### Search for the strain along [010] under uniaxial stress that gives Ti2Ta3C5 (C2/m) a target uniaxial stress

The strain along [010] under uniaxial stress is to be found at which Ti2Ta3C5 (C2/m) has a uniaxial stress of -4.4 GPa, within 1.0 GPa. Calculations are done with r2SCAN in VASP 6.6.1. Runs can be performed at the following settings only: -1.5, -0.75, +0.75 and +1.5 %.

First, +1.5 % is tried, giving 9.0 GPa. The value so far is too high. Since more stretching needs more tensile stress, +0.75 % was run next. It gave 4.7 GPa. The last two runs, joined by a straight line, point to about -0.84 %. At -0.75 %, the nearest available, -5.0 GPa is obtained. The target of -4.4 GPa is met within the tolerance. The search is complete after three runs.